Selecting a crystal with a target maximum zone-centre phonon frequency without LO shift from crystals of space group Amm2 that contain bismuth

Among 10 crystals of space group Amm2 that contain bismuth, the aim was to find one with a maximum zone-centre phonon frequency without LO shift of 221.3 cm⁻¹ within 20.0 cm⁻¹. The maximum zone-centre phonon frequency without LO shift was calculated for one candidate at a time with MACE-MPA-0 in MACE 0.3.16.

The table below lists the mean atomic mass, known in advance for each candidate.

```json
[
  {"candidate": "NbSn2BiO6", "mean atomic mass (u)": 63.53},
  {"candidate": "NbPb2BiO6", "mean atomic mass (u)": 81.23},
  {"candidate": "AlFeBi2O6", "mean atomic mass (u)": 59.68},
  {"candidate": "Ni5CuBi2", "mean atomic mass (u)": 96.87},
  {"candidate": "Ca8Bi3SbO2", "mean atomic mass (u)": 78.67},
  {"candidate": "Ba2TaBiO6", "mean atomic mass (u)": 76.06},
  {"candidate": "Li2NbBiO6", "mean atomic mass (u)": 41.18},
  {"candidate": "NaZr2BiO6", "mean atomic mass (u)": 51.04},
  {"candidate": "InBi3Se2O4", "mean atomic mass (u)": 96.37},
  {"candidate": "K4BiAsO5", "mean atomic mass (u)": 47.30}
]
```

For crystals of space group Amm2 that contain bismuth, previous results indicated that a higher mean atomic mass was mostly accompanied by a lower maximum zone-centre phonon frequency without LO shift. This trend was used to choose the next candidate.

The initial candidate, NaZr2BiO6, gave a maximum zone-centre phonon frequency without LO shift of 762.9 cm⁻¹. As the last result was too high, the search moved to a higher mean atomic mass and took Ni5CuBi2 (96.87 u), giving 212.9 cm⁻¹. This matched the target of 221.3 cm⁻¹ within the tolerance, so this crystal was the one being looked for.